### Finding the strain along a shortest lattice vector under uniaxial stress that gives As2Te3 (single layer) a chosen electron affinity

Let me now determine at which strain along a shortest lattice vector under uniaxial stress the electron affinity of As2Te3 (single layer) equals 4.035 eV to within 0.020 eV. I calculate it with HSE06, running the unnamed code. The crystal structures had been relaxed beforehand with a different method, PBEsol. For this question I work with the settings -1.5, -0.75, 0, +0.75 and +1.5 % only, because those are the ones at which a run can be done.

At 0 % I obtain 3.975 eV.

So far the result is too low, but one point alone does not show the direction. At +0.75 % I obtain 4.030 eV.

This is close enough to the target of 4.035 eV, and the search ends after two runs.